Finding the shear strain between [010] and [001] at which GaIn2P3 (Imm2) reaches a given band gap

The problem is to find the shear strain between [010] and [001] at which the band gap of GaIn2P3 (Imm2) reaches 1.09 eV, within 0.03 eV. Calculations with r2SCAN in the unnamed plane-wave code are used to answer it. The search is restricted to the settings at which runs can be performed, namely 0, +2.25, +4.5 and +6.75 %.

A first calculation at 0 % gives a value of 1.27 eV. The first run was made at the extreme setting, and the value obtained is too high. Only settings on one side remain, so +2.25 % is taken next. It gives 1.26 eV. The change was in the right sense but too small. The next run is therefore made further on, at +6.75 %, and gives 1.04 eV. The runs at +2.25 % and +6.75 % bracket the target. A calculation at +4.5 %, between these two, gives 1.17 eV. The settings +4.5 % and +6.75 % are neighbours, and their results bracket the target of 1.09 eV. Neither result, however, lies within the tolerance. The closer of the two is +6.75 %, with 1.04 eV. A straight line between the two results reaches the target at about +5.9 %.